# Finding a target minimum direct gap for ZnTe (zinc blende) by varying the thickness of a film with (110) faces

At which thickness of a film with (110) faces does the minimum direct gap of ZnTe (zinc blende) reach 1.79 eV, within 0.01 eV? We answer this with calculations using PBE in the unnamed code. Runs are available at 6.6, 8.7, 10.9 and 13.1 Å and at no other settings.

The first run, at 10.9 Å, gives 1.61 eV. This falls short of the target. To find out which way to move, we make a second run at 6.6 Å, which gives 1.78 eV. This lies within the tolerance, so we are done.